We seek the pressure at which KI (rock salt) has a density of 3.96 g/cm³, to within 0.06 g/cm³, and determine it with PBE calculations in Quantum ESPRESSO. For this question the available settings are 0, 2, 4, 6 and 8 GPa, and the answer must be drawn from among them.

At 0 GPa, the starting point, the result is 3.01 g/cm³. It helps here to recall that pressure raises the density. The value obtained so far is too low, so the next run uses 2 GPa, on the side this indicates, and yields 3.43 g/cm³. A straight line through the last two runs reaches the target at about 4.5 GPa. The nearest setting available is 4 GPa, which gives 3.73 g/cm³. Drawing a straight line through the last two results, we expect the target at about 5.5 GPa. The closest setting we can use is 6 GPa. It gives 3.97 g/cm³. This is close enough to the target, and no further run is needed.